Target for V3Ge (Pm-3n): a density of states near the Fermi level of 0.794 states/eV per atom, within 0.010 states/eV per atom. I change the share of V replaced by Mo and calculate each setting with HSE06 in the unnamed code. Runs are possible at 0, 4.17, 8.33 and 16.67 % and at no other setting.

First setting tried: 0 %. Result: 0.926 states/eV per atom. My starting point was already at the end of the range, and the result there was too high. That leaves only one direction to go, so the next run was 4.17 %, which gave 0.839 states/eV per atom. Closer, but not there yet. Going further in the same direction, 8.33 % gives 0.788 states/eV per atom. That matches 0.794 states/eV per atom within tolerance. Done.